For GaAlAs2 (I-42d), the thickness of a film with (110) faces yielding an electron affinity of 4.78 eV to within 0.04 eV is sought. HISS+SOC calculations with the unnamed plane-wave code are used for this purpose. The crystal structures were not relaxed in these calculations but taken from a prior relaxation with HSE06. Only the settings 6, 10, 14 and 18 Å were accessible to the calculations.

A value of 4.14 eV results from the initial calculation at 14 Å. The result is too low. Since a single run does not indicate which direction to take, a further calculation at 10 Å is made, yielding 4.20 eV.

The change was in the correct direction yet insufficient. A run further along, at 6 Å, yields 4.76 eV. The tolerance is therefore satisfied, and the search was completed after three runs.

The calculations described above are collected below, ordered as they were performed.

| thickness (Å) | electron affinity (eV) |
|---|---|
| 14 | 4.14 |
| 10 | 4.20 |
| 6 | 4.76 |